Among 14 crystals with the rock-salt structure, the search looks for a Fermi velocity of 3.4 ×10⁵ m/s, within 0.3 ×10⁵ m/s. Each candidate is calculated in turn with PW91 in SIESTA.

Each candidate's mean atomic mass is known beforehand, as listed below.

```
candidate,mean atomic mass (u)
SnC,65.36
SiC,20.05
ZrAs,83.07
NbP,61.94
TiSi,37.98
LuS,103.52
CrN,33.00
PdSi,67.25
YS,60.48
HfN,96.25
NbC,52.46
BAs,42.87
GaAs,72.32
LaO,77.45
```

The choice is guided by earlier results for crystals with the rock-salt structure: where the mean atomic mass is higher, the Fermi velocity is mostly higher as well.

The search starts with HfN, which gives 10.7 ×10⁵ m/s. That is too high, so a crystal with a lower mean atomic mass is next: CrN, at 33.00 u. It gives 1.9 ×10⁵ m/s. On a straight line through the last two points, the target lies near a mean atomic mass of 43.78 u. BAs (42.87 u) is nearest and yields 12.2 ×10⁵ m/s. A linear estimate gives a mean atomic mass of about 34.44 u. The closest remaining candidate is TiSi, at 37.98 u, with 3.4 ×10⁵ m/s. That matches the target of 3.4 ×10⁵ m/s, so this is the crystal sought. The search ends after four runs.